Which of 8 platinum-doped crystals has a change in volume per atom of −0.38 %, to within 0.07 %? The change in volume per atom is calculated with GFN1-xTB in tblite, one candidate at a time. The distance to the site's neighbours of every candidate is already known from earlier calculations. The values are these.

| candidate | crystal structure | defect | mean distance to neighbours (Å) |
|---|---|---|---|
| Ti2CuS4 | spinel | Pt-doped, cell of 28 atoms | 2.519 |
| Ti | hcp | Pt-doped, cell of 36 atoms | 2.931 |
| Rh | fcc | Pt-doped, cell of 27 atoms | 2.756 |
| Ag | P6_3/mmc | Pt-doped, cell of 36 atoms | 2.972 |
| Nb | bcc | Pt-doped, cell of 32 atoms | 2.863 |
| CoSi | P2_13 | Pt-doped, cell of 32 atoms | 2.663 |
| TiN | rock salt | Pt-doped, cell of 54 atoms | 2.449 |
| Ru | hcp | Pt-doped, cell of 36 atoms | 2.759 |

Earlier results for platinum-doped crystals show that those with a larger distance to the site's neighbours mostly have a smaller change in volume per atom. This guides the choice here, though the rule is drawn from platinum-doped crystals only. The search starts with Pt-doped Ru, whose change in volume per atom comes out at 0.77 %. Since the value is too high, Pt-doped Ag is chosen for its larger distance to the site's neighbours of 2.972 Å. Its result is −0.37 %. The answer is Pt-doped Ag, at −0.37 %. Two runs were needed.